The question addressed is which of 10 point defects in crystals that contain germanium has a maximum gap near the Fermi level of 1.4 eV, within 0.1 eV. The maximum gap near the Fermi level is calculated one candidate at a time with LDA in CP2K 2026.2. Below, the candidates are listed together with their change in volume per atom, known from earlier calculations.

```
candidate,crystal structure,defect,change in volume (%)
SiGe6,Cm,"Al-doped, cell of 28 atoms",0.5
CaGe2O5,P-1,10% Se,9.2
Si11Ge,P-4m2,4.55% B,-3.7
Si3Ge2,Cm,"P-doped, cell of 30 atoms",-0.7
Si7Ge3,Cm,"As-doped, cell of 30 atoms",0.1
Si3Ge,P2/m,"B-doped, cell of 32 atoms",-2.8
GeSnO4,I-4m2,"In-doped, cell of 30 atoms",1.1
Cu2HgGeS4,Pmn2_1,"Si-doped, cell of 32 atoms",-0.9
Ge2Sb2Te5,P-3m1,20% Br,-0.3
GeSb2Te2Se2,R3m,"S-doped, cell of 28 atoms",-0.6
```

Earlier results for point defects in crystals that contain germanium show that those with a larger change in volume per atom mostly have a larger maximum gap near the Fermi level. This trend is used to guide the choice of candidates.

A first calculation was made for Al-doped SiGe6, giving 0.2 eV. Since the result was too low, CaGe2O5 with 10% Se was chosen next for its larger change in volume per atom of 9.2 %. A value of 2.0 eV was obtained. Since the result was too high, In-doped GeSnO4 was chosen next for its smaller change in volume per atom of 1.1 %. A value of 1.4 eV was obtained. With this result, the crystal sought is identified, and the search is stopped.